### Biaxial strain in the (100) plane as a handle on the volume per atom of Ta2ZnO6 (P4_2/mnm)

We look for the biaxial strain in the (100) plane that gives Ta2ZnO6 (P4_2/mnm) a volume per atom of 11.564 Å³, within 0.007 Å³, using r2SCAN calculations in VASP. Keep in mind that calculations are possible at 0, +0.5, +1 and +1.5 % only.

The first run, at 0 %, gives 11.524 Å³. So far the result is too low, and it is known that stretching a crystal usually gives it more volume. The search therefore continues with +0.5 % and obtains 11.568 Å³. Since this is within the tolerance, no further runs are needed. In total the search took two runs. An interpolated setting for exactly 11.564 Å³ would be about +0.455 %.